For Cd6SeS5 (Cm), the share of S replaced by Te required to bring the lattice parameter a to 15.327 Å, within 0.070 Å, was established by a series of Stillinger-Weber calculations with LAMMPS. The search is limited to the values 0, 40, 60, 80 and 100 %, at which calculations can be performed.

The search was started at 100 %, where 16.762 Å was found.

The first run sat at the edge of the available settings and exceeded the target. The search therefore moved inward to 60 %, where the result was 16.277 Å.

The result moved toward the target without reaching it. A run at 40 %, further in the same direction, gave 15.942 Å.

From a straight line through the two most recent points, the target is expected at about 3 %. The run at 0 %, the nearest available setting, yielded 15.351 Å.

With this value, the target is reproduced within the tolerance, and the search was terminated.